This search looks for a volume per atom of 19.194 Å³, within 0.400 Å³, among 14 crystals of space group Pm that contain nitrogen, calculating one candidate at a time with GFN1-xTB in tblite. The mean atomic mass is already known for every candidate:

| candidate | mean atomic mass (u) |
|---|---|
| ZrSi5N8 | 25 |
| AlGa5As5N | 64 |
| Si5PbN8 | 33 |
| Si5GeN8 | 23 |
| Al5Ga2InAs6N2 | 54 |
| Si2PbN4 | 46 |
| ZrSi4GeN8 | 28 |
| In4As2PN | 82 |
| Al3Ga3As5N | 57 |
| Al4AsP2N | 32 |
| Si5SnN8 | 27 |
| B4AsPN2 | 22 |
| HfSi5N8 | 31 |
| AlB7P2N6 | 16 |

Earlier results for crystals of space group Pm that contain nitrogen show that a higher mean atomic mass mostly goes with a larger volume per atom. This guides the choice.

First calculated is Si5SnN8: 11.566 Å³.

This is too low, so the next candidate has a higher mean atomic mass: Al3Ga3As5N, at 57 u. It gives 20.620 Å³.

Linear estimate: a mean atomic mass of about 52 u. Nearest remaining candidate: Al5Ga2InAs6N2, at 54 u, giving 19.306 Å³.

This crystal is the one sought, and the search ends.